**Biaxial strain in the (001) plane needed for a chosen mean nearest-neighbour distance in LiBO2 (I-42d)**

The aim here is to find the biaxial strain in the (001) plane at which LiBO2 (I-42d) has a mean nearest-neighbour distance of 1.607 Å, to within 0.001 Å. The runs were done with PW91 in VASP 6.6.1. Calculations are available only at the following settings: -0.75, 0, +0.75 and +1.5 %.

A first calculation at 0 % yields 1.612 Å.

The value so far is too high. Since stretching a crystal usually moves its atoms apart, the next setting to try is -0.75 %, which gives 1.608 Å. This is within the tolerance of the target, so the search stops here after two runs.